This page records a search for the pressure at which the lattice parameter a of Al4Te2SeS (P3m1) comes to 3.8605 Å, with a tolerance of 0.0020 Å. All runs use PBE+D3(BJ) in CP2K 2026.2. Any answer must be taken from the settings that can actually be run, which are 0, 0.5, 1 and 2 GPa.

A first calculation at 2 GPa yields 3.8132 Å. The current value is too low. It is known that pressure usually shortens the lattice parameters, so 1 GPa is the sensible next step. The run at 1 GPa gives 3.8356 Å.

On a straight line through the two most recent points, the target would be met at about -0.11 GPa. The closest available setting, 0 GPa, gives 3.8598 Å. That is within the tolerance, and the search is complete.

For reference, all runs are set out here in chronological order.

| pressure (GPa) | a (Å) |
|---|---|
| 2 | 3.8132 |
| 1 | 3.8356 |
| 0 | 3.8598 |